The target is a volume per atom of 14.938 Å³ for WSi2 (I4/mmm), with a tolerance of 0.080 Å³. We vary the share of Si replaced by Ge and compute each setting with PET-OMAD-S in UPET. The setup permits runs at 0, 12.5, 62.5, 87.5 and 100 %. No intermediate or further settings enter the calculation.

At 87.5 %, the first calculation yields 14.713 Å³. The result falls short of the target. We test 62.5 % to learn which way the value moves and get 14.330 Å³. Since the last step worsens the result, we cross to 100 % and find 14.902 Å³. We accept 100 %, which gives 14.902 Å³ and thus meets the target after three runs.